We look for a crystal among 12 crystals that contain aluminium whose formation energy is −0.3279 eV/atom, within 0.0300 eV/atom. The formation energy is calculated with TPSS, using VASP, for one candidate after the other.

We start from the volume per atom of each candidate, which earlier calculations have already provided:

| candidate | volume per atom (Å³) |
|---|---|
| LaAl2Ge2 (P-3m1) | 22.51 |
| Al3PN2 (P3m1) | 13.32 |
| AlGa2As2N (I-4m2) | 18.74 |
| Al2In2BiAs3 (Pm) | 28.32 |
| AlGaIn2N4 (Pm) | 13.45 |
| V2Al (I4/mmm) | 13.96 |
| AlGaIn2O6 (P-6m2) | 11.45 |
| AlPS4 (I-4) | 23.34 |
| Al2Ga3InSb6 (P3m1) | 30.61 |
| Al4As3P (Pm) | 22.57 |
| Al2Ga3InAs6 (P3m1) | 24.22 |
| Ba2AlOsS6 (Fm-3m) | 21.58 |

Earlier results for crystals that contain aluminium show that those with a larger volume per atom mostly have a higher formation energy. We use this to guide the choice of the next candidate.

We begin with Al4As3P. Its formation energy comes out as −0.5224 eV/atom. The value lies below the target. We therefore choose a crystal with a larger volume per atom, namely Al2Ga3InAs6 (24.22 Å³), which gives −0.3405 eV/atom. With a result this close to −0.3279 eV/atom, this crystal is the answer, found after two runs.